Here the mean nearest-neighbour distance of Sr2TiSnO6 (P4/mmm) should come out at 2.1071 Å, within 0.0010 Å. The unknown is the pressure. We search for it with rigid-ion Morse runs in LAMMPS. Only a fixed set of settings is allowed: 0, 2.5, 5 and 7.5 GPa.

Run one, at 5 GPa, returns 2.1164 Å.

The result so far is too high. Physics gives a guide here: pressure usually brings the atoms closer together. Following it, we choose 7.5 GPa and obtain 2.1071 Å.

The target is met, so the search finishes.